We want the biaxial strain in the (111) plane at which ZnS (zinc blende) has a strain normal to the plane of 0.88 %, within 0.08 %. To find it, runs are made with LDA in SIESTA. Only the settings -1, -0.5, +0.5 and +1 % are available for calculation.

The first run, at −0.5 %, gives 0.43 %. So far the result is too low. Given that a crystal that is stretched in a plane usually gets thinner across it, the setting on the side indicated is −1 %, and it yields 0.84 %. Since this is close enough to 0.88 %, the search ends at this point.